Calculations with MACE-MPA-0 in MACE 0.3.16 were used to establish the biaxial strain in the (0001) plane at which Zr3Ta4C7 (R3m) attained a volume per atom of 11.223 Å³, with a tolerance of 0.030 Å³. The grid of settings comprised -4.5, -3, -1.5 and 0 % only.

At 0 %, the initial calculation yielded 11.920 Å³. Because stretching a crystal usually gives it more volume, and the result up to that point was too high, -1.5 % was chosen next. It gave 11.688 Å³.

A linear estimate from the last two runs placed the target near -4.5 %, so the next run was made at -4.5 %, the closest available setting. It gave 11.243 Å³. This was within the tolerance, and the search ended.

Each calculation reported in this section appears in the table below, in the order in which it was run.

```
strain (%)  volume per atom (Å³)
0                         11.920
-1.5                      11.688
-4.5                      11.243
```